One candidate at a time, the minimum direct gap of 11 crystals of three elements is calculated with PBE+D3 in CP2K until one comes to 4.6 eV, within 0.2 eV. For all candidates, the mean atomic mass is known beforehand:

```json
[
  {"candidate": "TlPbI3", "structure": "cubic perovskite", "mean atomic mass (u)": 158.46},
  {"candidate": "Ca5Te4O", "structure": "I4/mmm", "mean atomic mass (u)": 72.68},
  {"candidate": "In2SeS", "structure": "P-6m2", "mean atomic mass (u)": 85.17},
  {"candidate": "Si3SnO8", "structure": "C2", "mean atomic mass (u)": 27.58},
  {"candidate": "AlB3N4", "structure": "R3m", "mean atomic mass (u)": 14.43},
  {"candidate": "In2B3N5", "structure": "Imm2", "mean atomic mass (u)": 33.21},
  {"candidate": "Sb2Te2S", "structure": "R3m", "mean atomic mass (u)": 106.16},
  {"candidate": "Li3BrO", "structure": "Pm-3m", "mean atomic mass (u)": 23.34},
  {"candidate": "GaAgTe2", "structure": "I-42d", "mean atomic mass (u)": 108.20},
  {"candidate": "AlNO4", "structure": "I-4", "mean atomic mass (u)": 17.50},
  {"candidate": "BaIBr", "structure": "half-Heusler", "mean atomic mass (u)": 114.71}
]
```

Trend from earlier results, limited to crystals of three elements: higher mean atomic mass, mostly smaller minimum direct gap. Candidates are picked accordingly.

Run 1 is TlPbI3. Its minimum direct gap is 1.2 eV.

The result falls short of the target. Next is a crystal with a lower mean atomic mass, Ca5Te4O (72.68 u), which gives 1.2 eV.

Too low. The next choice is AlNO4, whose mean atomic mass is lower at 17.50 u. It yields 6.3 eV.

The straight line through the last two results reaches the target at a mean atomic mass of about 35.89 u, and In2B3N5 (33.21 u) is closest among those left. It gives 1.3 eV.

From the last two points, a linear estimate points to a mean atomic mass of roughly 22.84 u. Li3BrO, with 23.34 u, is the nearest candidate left. Its result is 4.7 eV.

This is the crystal sought, and the search ends.